The target was a lattice parameter a of 3.3830 Å for Lu2Ge2O5 (P-3m1), within 0.0020 Å, reached by varying the pressure. The calculations used PET-MAD-S 1.6 in UPET 0.3.1. Runs were possible only at 0, 1.5, 3, 4.5 and 6 GPa.

The search started at 4.5 GPa, which gave 3.3732 Å.

It is known that pressure usually shortens the lattice parameters. Because the current value was too low, 3 GPa was chosen next. It gave 3.3823 Å. The result fell inside the tolerance, so no further runs were made. The search took two runs.